# A search over the biaxial strain in the (110) plane for a chosen mean nearest-neighbour distance of V2GaO4 (spinel)

The question here is which biaxial strain in the (110) plane brings the mean nearest-neighbour distance of V2GaO4 (spinel) to 1.881 Å within 0.001 Å, and we address it with PET-MAD-S 1.6 in UPET. Because the runs could be performed only at -2, -1, 0, +1 and +2 %, the search for the wanted value is restricted to these settings.

At 0 %, the initial run gives 1.888 Å.

The value so far was too high. Because stretching a crystal usually moves its atoms apart, the next run used -1 %, which gave 1.881 Å.

This lies within the tolerance, so the search ends here.